At what biaxial strain in the (0001) plane does the volume per atom of MgZnO2 (R3m) reach 11.98 Å³, within 0.02 Å³? We answer this with rigid-ion Morse calculations in LAMMPS 22 Jul 2025. The settings open to us are limited to -1.6, -0.8, 0, +0.8 and +1.6 %.

The run at 0 % comes out at 11.88 Å³. Because stretching a crystal usually gives it more volume, a result that is too low calls for a move towards +0.8 %. That run gives 11.99 Å³. This is close enough to 11.98 Å³, and the search ends after two runs.